From a set of 9 crystals of space group P1, a crystal with a formation energy of 0.169 eV/atom, within 0.020 eV/atom, is to be found by successive PBE calculations with the unnamed plane-wave code.

Earlier calculations provide the mean nearest-neighbour distance of every candidate, and these values are collected below.

| candidate | mean nearest-neighbour distance (Å) |
|---|---|
| SiSn6Pb5 | 2.85 |
| Ga7Sb3As3P | 2.50 |
| Al3In3Sb2AsP3 | 2.52 |
| Al2GaIn3P6 | 2.43 |
| SiPb11 | 3.38 |
| Al5Ga4In3As12 | 2.50 |
| Zr3HfO8 | 2.09 |
| In7Sb3As3P | 2.69 |
| Al7Sb3As3P | 2.50 |

The choice of candidates is guided by earlier results for crystals of space group P1, in which those with a larger mean nearest-neighbour distance mostly show a higher formation energy.

Al5Ga4In3As12 is calculated first and gives -0.359 eV/atom. The result lies below the target, and the next candidate is therefore In7Sb3As3P, whose mean nearest-neighbour distance is larger at 2.69 Å. A value of -0.174 eV/atom is obtained. As the result is too low, SiSn6Pb5 is calculated next, its mean nearest-neighbour distance of 2.85 Å being larger. It yields 0.180 eV/atom. This result is within the tolerance, so this crystal was identified as the one sought.